Selecting from crystals of space group Pm that contain nitrogen by band gap

This section looks for a crystal among 8 crystals of space group Pm that contain nitrogen whose band gap is 1.0 eV, within 0.1 eV. Candidates are calculated one after another with HSE06@PBE in GPAW 26.7.0. Before these calculations, the crystal structures had been relaxed with PBE. The following table lists the known mean atomic mass of each candidate.

```
candidate   mean atomic mass (u)
ZrSi2Ge3N8                  34.1
Si4GePbN8                   36.0
Zr2Si3GeN8                  32.2
AlIn2AsN4                   48.4
Al3BP2N2                    22.7
Al3Ga2InN6                  34.9
Y3Al3Sb2N8                  44.0
InAlN2                      42.5
```

Guided by earlier results for crystals of space group Pm that contain nitrogen, the search assumes that a higher mean atomic mass mostly means a smaller band gap.

The search begins with Si4GePbN8, which gives 2.7 eV.

That is too high, so a crystal with a higher mean atomic mass comes next: AlIn2AsN4, with 48.4 u. It gives 1.0 eV.

The search ends here, since this crystal meets the target of 1.0 eV.